### Selection of a crystal with a given density from crystals of the CdI2 type that contain carbon

The question is which of 9 crystals of the CdI2 type that contain carbon has a density of 5.889 g/cm³, within 0.400 g/cm³. The density is calculated for one candidate at a time with r2SCAN in the unnamed plane-wave code. The table below gives the known mean atomic mass of every candidate.

\begin{tabular}{lr}
\hline
candidate & mean atomic mass (u) \\
\hline
Ta2C & 124.64 \\
Hf2C & 123.00 \\
Zr2C & 64.82 \\
W2C & 126.56 \\
Ti2C & 35.91 \\
Mo2C & 67.97 \\
Nb2C & 65.94 \\
V2C & 37.96 \\
Sc2C & 33.97 \\
\hline
\end{tabular}

For crystals of the CdI2 type that contain carbon, earlier results indicate that the density is mostly higher when the mean atomic mass is higher. This trend was applied when selecting candidates.

A first calculation for W2C yields 16.833 g/cm³. The result is above the target. V2C, whose mean atomic mass is lower (37.96 u), is calculated next, and 5.861 g/cm³ is obtained. This crystal matches the target of 5.889 g/cm³ within the tolerance and is taken as the result of the search.